The minimum direct gap of SiGeO4 (Cmmm) is to be brought to 5.38 eV, within 0.02 eV, by choosing the biaxial strain in the (001) plane. Calculations use G0W0@PBE in VASP 6.6.1. The structures were not relaxed with the method used here but with PBEsol. Only the settings -1, 0, +1 and +2 % are available for calculation.

Run 1 is at 0 % and gives 5.54 eV. Too high a value results. A second run at +2 % is made to find the direction and gives 5.24 eV. A linear estimate from the last two runs places the target near +1.1 %. The run at +1 %, the nearest available setting, gives 5.38 eV. The deviation from 5.38 eV is within the tolerance. In total, the search took three runs.